Target: a mean nearest-neighbour distance of 2.8811 Å (within 0.0070 Å) for Pd (fcc). The share of Pd replaced by Au is varied and each setting is calculated with rev-vdW-DF2 in Quantum ESPRESSO 7.5. The entries for this crystal cover 0, 25, 50, 75 and 100 % and no other settings.

The first run, at 25 %, gives 2.8053 Å.

Since the result falls short of the target and a single run cannot show the direction, 50 % is tried next. The result is 2.8383 Å.

A linear estimate through the last two points gives about 82 %, so the next run is at 75 %. It yields 2.8770 Å.

The result meets the target of 2.8811 Å within the tolerance. The search is complete.